### Finding the biaxial strain in the (0001) plane that gives Zr2HfPb3O9 (P3m1) its target birefringence

At which biaxial strain in the (0001) plane does the birefringence of Zr2HfPb3O9 (P3m1) come to -0.0436, within 0.0030? We answer this with PBEsol runs in VASP. The only settings we can calculate are -1.5, 0, +1.5 and +3 %.

Starting point 0 %. Result: -0.0523. The result lies below the target. To find out which way to go, we run at +3 % and get -0.0722. A straight line through the last two runs reaches the target at about −1.3 %. The nearest available setting is −1.5 %, and it gives -0.0382. Between the neighbouring settings −1.5 % and 0 %, the result passes -0.0436, but neither run lands within the tolerance. The closest setting is −1.5 % with -0.0382. A linear estimate places the target at roughly −0.9 %.